# Which of the crystals of four elements has the required effective hole mass

This search goes through 8 crystals of four elements one at a time, calculating the effective hole mass with OFR2 in VASP, until one reaches 2.0 mₑ within 0.1 mₑ. The crystal structures had been relaxed beforehand with HSE06.

The minimum direct gap of each candidate is already known from earlier calculations:

| candidate | structure | minimum direct gap (eV) |
|---|---|---|
| Sc3Al3WO12 | R3 | 3.63 |
| Mg2CdSeS2 | Cmc2_1 | 2.49 |
| Sc3In3WO12 | R3 | 3.21 |
| AlGa3Ag4Se8 | C2 | 0.69 |
| ZnSnAsP | I2_12_12_1 | 0.49 |
| AlGa3Ag4Te8 | C2 | 0.63 |
| Sc3Ga3WO12 | R3 | 3.53 |
| Be2Cd3Se4S | I-4m2 | 1.17 |

Among earlier results for crystals of four elements, those with a larger minimum direct gap mostly have a larger effective hole mass, which guides the choice here. We began with Mg2CdSeS2, which gives 0.7 mₑ. Too low. A larger minimum direct gap should help, so Sc3In3WO12 (3.21 eV) comes next, giving 2.0 mₑ. This is the crystal sought, so the search ends here.